The aim was to find which of 8 crystals that contain nitrogen had a minimum direct gap of 2.388 eV, within 0.060 eV. The minimum direct gap was calculated for one candidate at a time with RPBE in SIESTA. The structures used here had first been relaxed with LDA. Each candidate's mean atomic mass was known beforehand, as listed here.

| candidate | structure | mean atomic mass (u) |
|---|---|---|
| Ge3N4 | P6_3/m | 39.1 |
| Si5GeN8 | Pm | 23.2 |
| Ge3N4 | Fd-3m | 39.1 |
| ZrSi5N8 | I-4 | 24.6 |
| TiSi5N8 | I-4 | 21.5 |
| HfSi5N8 | I-4 | 30.8 |
| Sc3AlInN5 | I4mm | 34.7 |
| Ge3N4 | I-43d | 39.1 |

Earlier results for crystals that contain nitrogen showed that those with a higher mean atomic mass mostly had a smaller minimum direct gap. This guided the choice of candidates.

First, ZrSi5N8 was calculated, giving 3.486 eV. Being too high, this pointed to a crystal with a higher mean atomic mass. The choice was HfSi5N8, with 30.8 u, and it gave 3.602 eV. Contrary to the rule of thumb, HfSi5N8 took the value further from the target. The mean atomic mass alone did not decide the outcome, and the search went on. Since the value was too high, Ge3N4 (Fd-3m) was calculated next, as its mean atomic mass of 39.1 u was higher. The result was 2.392 eV. The search ended here, since this crystal was the one being looked for.